Candidates: 13 crystals that contain lithium. Target band gap: 4.275 eV, within 0.200 eV. Method: PBEsol in Quantum ESPRESSO 7.5, one candidate at a time.

Earlier calculations give the formation energy of each candidate:

```
candidate           formation energy (eV/atom)
LiAgF2 (Cm)                              -1.91
Li2GaPd (F-43m)                          -0.54
LiInF4 (Pbcn)                            -2.69
Li4In2CoPd (R3m)                         -0.25
Li2TaSe2 (P-4m2)                         -0.45
K2LiAs (P6_3/mmc)                        -0.42
LiLaW2Se8 (I-4)                          -0.52
LiSbBr2F2 (Pmn2_1)                       -1.77
LiTiWO5 (Amm2)                           -2.49
Ca4LiB3N6 (Im-3m)                        -1.24
LiAlTe2 (I-42d)                          -0.66
Li4GeO4 (Cmcm)                           -2.05
LiGa (Fd-3m)                             -0.34
```

Earlier results cover crystals that contain lithium. In these, the band gap is mostly smaller where the formation energy is higher. The search uses this as a guide. Candidate one is Li4In2CoPd. Result: 0.000 eV. Too low. LiInF4, with a lower formation energy of -2.69 eV/atom, comes next. It yields 4.142 eV. This crystal fits the requirement. No further candidates are needed.